Finding the biaxial strain in the (0001) plane at which Li2ZrMoO4 (P-6m2) reaches a target density

To find the biaxial strain in the (0001) plane that brings the density of Li2ZrMoO4 (P-6m2) to 5.38 g/cm³ (tolerance 0.03 g/cm³), we ran a series of PBEsol calculations in Quantum ESPRESSO 7.5. Only the settings -3, -1.5, 0, +1.5 and +3 % are accessible in the present set of runs.

Starting from 0 %, we obtain 5.63 g/cm³. At this stage the result was too high. It is known that stretching a crystal usually lowers its density, so +3 % was chosen next, giving 5.38 g/cm³. No further settings were tried, as this value falls within the tolerance. The search thus required two runs.